## Locating the pressure at which Si2GeO6 (C222) reached the desired lattice parameter b

In this section, the pressure was sought at which the lattice parameter b of Si2GeO6 (C222) reached 8.78 Å to within 0.02 Å. The runs were made with PBEsol in VASP 6.6.1. Only the settings 0, 3, 6 and 9 GPa were open to calculation.

The search began at 3 GPa, where the value came out at 8.93 Å.
So far the result had been too high. It is known that pressure usually shortens the lattice parameters. The search therefore moved to 9 GPa, and this gave 8.62 Å.
The last two runs, joined by a straight line, pointed to about 5.9 GPa. The next run was therefore made at 6 GPa, the nearest setting available, and gave 8.79 Å.
It fell within the tolerance, so the search stopped at this point.